The question here is which of 16 crystals that contain titanium has a mean nearest-neighbour distance of 2.2034 Å to within 0.0300 Å. We calculate the mean nearest-neighbour distance candidate by candidate with SevenNet-l3i5, using SevenNet. Below, the candidates are listed together with their known mean atomic mass.

```
candidate      structure  mean atomic mass (u)
BaTiO3              Amm2                    47
BaTi2PbO6           Amm2                    54
KLaTi2O6          P4/mmm                    37
Ti2Nb3VN6           P3m1                    42
HfTiCN            P4/mmm                    63
Y3TiN4             Pm-3m                    46
Ti4AlW2Sn           R-3m                    88
TiTaSi3Ge             C2                    64
Ti2MnFe           P4/mmm                    52
Ti2SnPbSe6        P4/mmm                    90
TiSi2SnC2           P3m1                    41
ZrTiGe2O6         P4/mmm                    38
Hf3Ti5N8          P4/mmm                    55
Ca2TiGeN4            I-4                    32
TiNb                Cmmm                    70
Ca2LiLaTi4O12     I4/mmm                    30
```

We are guided by earlier results for crystals that contain titanium, in which a higher mean atomic mass mostly came with a larger mean nearest-neighbour distance. First in line is TiTaSi3Ge. Its mean nearest-neighbour distance is 2.5808 Å. The result exceeds the target, which points to a lower mean atomic mass. We therefore take TiSi2SnC2 (41 u) and obtain 2.0108 Å. Drawing a straight line through the last two points, we expect the target at a mean atomic mass of roughly 49 u. BaTiO3, at 47 u, is the nearest of those remaining and gives 2.0704 Å. The last two results, joined by a straight line, suggest a mean atomic mass of about 60 u. Among the remaining crystals, HfTiCN with 63 u is closest. Its result is 2.2072 Å. That result lies within the tolerance, which makes this crystal the one sought. The search took four runs in total.